The aim is to find the biaxial strain in the (001) plane that gives ZrSO (P4/nmm) a minimum direct gap of 0.46 eV, within 0.01 eV. This is worked out with a series of calculations using LDA in the unnamed code. The possible settings are -1, 0, +1 and +2 %. Runs at other values are not an option.

At +1 %, the first calculation comes out at 0.64 eV. It is too high so far, but one run alone cannot tell us which way to move. A second run at +2 % gives 0.73 eV. A linear estimate from the last two runs points to about -1.0 %. The nearest setting we can use is -1 %, and it gives 0.46 eV. With this result inside the tolerance, the search is complete after three runs.